**Sn2TeSeS2 (P3m1): solving for the biaxial strain in the (0001) plane at a wanted volume per atom**

For Sn2TeSeS2 (P3m1), I searched for the biaxial strain in the (0001) plane that gives a volume per atom of 25.497 Å³ within 0.060 Å³, using PBE+D3(BJ) in Quantum ESPRESSO. Only -2, -1, 0, +1 and +2 % can be run, and nothing in between.

First run, at 0 %: 25.204 Å³. The value so far is too low. Since stretching a crystal usually gives it more volume, the next setting to try is +2 %, which gives 25.722 Å³. A straight line through the last two runs hits the target at about +1.1 %. The nearest available setting is +1 %, which gives 25.473 Å³. This is on target: 25.473 Å³ at +1 %. Total: three runs.